Selecting a crystal by formation energy from among crystals that contain indium

Among 10 crystals that contain indium, we look for one whose formation energy lies within 0.06 eV/atom of -0.30 eV/atom. The calculations use SevenNet 0.13.0 at the SevenNet-l3i5 level, one candidate at a time.

The candidates and their volume per atom, as found in earlier calculations, are as follows.

```
candidate           volume per atom (Å³)
YGaIn2N4 (I-4)                     15.45
AlGaIn4As6 (Cm)                    27.60
Li3In (Fm-3m)                      18.31
ScInN2 (C2/m)                      12.36
In3Sb2As (C222)                    34.19
CsHf2InO6 (P4/mmm)                 14.34
Ga5InSb3As3 (Cm)                   27.50
Sc2Hf2InN5 (R-3m)                  12.84
In3P2N (P3m1)                      22.34
InBi (P4/nmm)                      31.41
```

Among crystals that contain indium, a larger volume per atom has mostly gone with a higher formation energy in earlier results. The search uses this to decide which candidate to try. For the first candidate, YGaIn2N4, the result is -0.41 eV/atom. The last result is short of the target, so the search moves to In3P2N, which has a larger volume per atom (22.34 Å³). It returns 0.00 eV/atom. A linear estimate from the last two results suggests a volume per atom of roughly 17.30 Å³. The nearest remaining candidate is Li3In, at 18.31 Å³, which yields -0.26 eV/atom. The value is close enough to -0.30 eV/atom, so this is the crystal required.